Task: find, among 12 crystals of space group Cm, a crystal whose shear modulus is 5.8 GPa (tolerance 1.0 GPa). Method: PET-OMAD-S, program: UPET, one candidate per run.

Earlier calculations give the mean nearest-neighbour distance for each candidate, as listed below.

| candidate | mean nearest-neighbour distance (Å) |
|---|---|
| ZnCd3Se4 | 2.5395 |
| Cd2SeS | 2.5537 |
| Mg5TeSe2S2 | 2.6017 |
| Zn2Cd3Se2S3 | 2.4270 |
| ZnCd2Hg2S5 | 2.4467 |
| Ga8Sb3As5 | 2.4862 |
| Pb4IBr7 | 3.0221 |
| CdHgS2 | 2.5291 |
| Si7Ge3C4 | 2.0050 |
| HfVSiGe | 2.5236 |
| Sr4IBr7 | 3.0360 |
| Tl2Bi2TeSe3 | 3.0149 |

Among crystals of space group Cm, a larger mean nearest-neighbour distance has mostly gone with a lower shear modulus in earlier results. The search uses this as a guide.

The first candidate is Zn2Cd3Se2S3. Its shear modulus comes out at 21.1 GPa. To lower the result, Mg5TeSe2S2 is taken next, with a larger mean nearest-neighbour distance of 2.6017 Å. It gives 41.4 GPa. The result for Mg5TeSe2S2 moved away from the target, against the rule of thumb. The mean nearest-neighbour distance is therefore not all that counts. The search continues. Since the value exceeds the target, we move to a larger mean nearest-neighbour distance and take Sr4IBr7, whose mean nearest-neighbour distance is 3.0360 Å. The result is 5.6 GPa. The tolerance is met, and the search ends with this crystal.